The search covers 13 hafnium-doped crystals, of which one with a change in volume per atom of -1.306 %, to within 0.100 %, is required. Each candidate is calculated individually with SevenNet-0+D3(BJ) in SevenNet.

For each candidate, the distance to the site's neighbours has been determined in earlier calculations. These values are collected below.

```
candidate,crystal structure,defect,mean distance to neighbours (Å)
ScAlGaN3,P3m1,"Hf-doped, cell of 24 atoms",2.19
Sc2TaNbO8,P2,"Hf-doped, cell of 24 atoms",2.09
BaTiO3,R3m,"Hf-doped, cell of 35 atoms",2.04
NaScSe2O6,Pnma,"Hf-doped, cell of 40 atoms",2.08
YScTa2O8,P2,"Hf-doped, cell of 48 atoms",2.11
SnS2,CdI2 type,"Hf-doped, cell of 27 atoms",2.55
K2TaNbO6,R3m,"Hf-doped, cell of 40 atoms",2.08
InAs,zinc blende,"Hf-doped, cell of 54 atoms",2.56
Y2AlGaO6,R3,"Hf-doped, cell of 40 atoms",2.12
Li2TaNbO6,R3,"Hf-doped, cell of 40 atoms",2.07
YScInN3,P3m1,"Hf-doped, cell of 24 atoms",2.25
TiSiC2,P6_3mc,"Hf-doped, cell of 32 atoms",2.12
TaNb2N3,Cm,"Hf-doped, cell of 36 atoms",2.23
```

In earlier results for hafnium-doped crystals, the distance to the site's neighbours and the change in volume per atom mostly move in opposite directions, those with a larger distance to the site's neighbours having a smaller change in volume per atom. This serves as a guide to the choice.

The first calculation, for Hf-doped Sc2TaNbO8, gives a change in volume per atom of 0.377 %.

To lower the result, the search moves to a larger distance to the site's neighbours, selecting Hf-doped TaNb2N3 (2.23 Å). The value obtained is 0.502 %.

For Hf-doped TaNb2N3, the value departs from the target rather than approaching it. This shows that the distance to the site's neighbours is not all that matters, and further candidates are considered. Being too high, this value points to a crystal with a larger distance to the site's neighbours. Hf-doped SnS2, with 2.55 Å, is calculated next and gives -1.246 %.

The result matches the target of -1.306 %, so this crystal is the one sought.